Adjusting the biaxial strain in the (0001) plane to reach a set strain normal to the plane in HfTi4Se7S3 (P3m1)

The biaxial strain in the (0001) plane at which the strain normal to the plane of HfTi4Se7S3 (P3m1) attains 0.899 %, within 0.100 %, was located by means of r2SCAN+D3(BJ) calculations in VASP. Runs are available at -2.4, -1.2, +1.2 and +2.4 % and at no other settings.

The first calculation, at -1.2 %, gave 0.636 %.

It is known that a crystal that is stretched in a plane usually gets thinner across it. With the current value too low, the search moved to -2.4 %, where the result was 1.280 %.

Although the target of 0.899 % is bracketed by the results for -2.4 % and -1.2 %, two neighbouring settings, neither lies within the tolerance, so the search stops without a match. The closest result is 0.636 %, obtained with -1.2 %. Interpolating linearly, the target would be reached at roughly -1.7 %.